**Which biaxial strain in the (001) plane gives TiNbCo6 (P4/mmm) the wanted in-plane stress**

To find the biaxial strain in the (001) plane at which the in-plane stress of TiNbCo6 (P4/mmm) is 4.983 GPa, within 0.600 GPa, I ran a series of calculations with r2SCAN in VASP. The settings open to us are -1.5, -0.75, +0.75 and +1.5 %, and no other values can be run.

My starting point was -1.5 %, and the result there was -5.964 GPa. The value so far was too low, and since more stretching needs more tensile stress, the next setting had to lie on the side that corrects this. I chose +0.75 %, which gave 2.679 GPa. Drawing a straight line through the last two results puts the target at roughly +1.35 %. The closest setting I could use was +1.5 %, and there the result was 5.195 GPa. Since this lies within the tolerance, the search was complete after three runs.